This page tracks a search among 14 crystals of space group Amm2. The goal is a Young's modulus of 115.43 GPa, give or take 9.00 GPa. Candidates are calculated one by one with PBEsol in VASP.

The table below shows the mean nearest-neighbour distance for each candidate. These values come from earlier calculations.

| candidate | mean nearest-neighbour distance (Å) |
|---|---|
| HfPN3 | 1.73 |
| Al2In2BiAs3 | 2.56 |
| Ga2In2AsP3 | 2.43 |
| GaIn3P4 | 2.45 |
| TiCrH | 1.82 |
| Sr2ScNbO6 | 2.09 |
| Sr3CaZn2N4 | 2.08 |
| MgZnCd2Se4 | 2.52 |
| AlIn3Sb2P2 | 2.56 |
| Si5Ge2Sn | 2.40 |
| Si3SnC4 | 1.92 |
| Ga2In2Sb3P | 2.58 |
| Li4TaAlO6 | 1.87 |
| HfTi3N2 | 2.09 |

We pick candidates using earlier results for crystals of space group Amm2. In that group, a larger mean nearest-neighbour distance mostly means a lower Young's modulus.

First up is MgZnCd2Se4, with a Young's modulus of 47.30 GPa. Below target. The next choice is Si5Ge2Sn, with a smaller mean nearest-neighbour distance of 2.40 Å. Its result is 119.88 GPa. This crystal meets the target of 115.43 GPa within the tolerance. We stop here, after two runs.